This search looks for the pressure at which the density of Al5In2BN8 (P3m1) equals 4.56 g/cm³ within 0.01 g/cm³. Each run is a PBE calculation in VASP. In this workflow I am limited to the settings 0, 1.5, 3 and 4.5 GPa.

I start at 0 GPa, which gives 4.46 g/cm³. So far the result has been too low. Pressure raises the density, which is why I chose 3 GPa for the next run. The result was 4.53 g/cm³.

A straight line through the last two runs reaches the target at about 4.3 GPa. The nearest available setting is 4.5 GPa, which gives 4.57 g/cm³. The search is complete after three runs, as the result falls within the tolerance.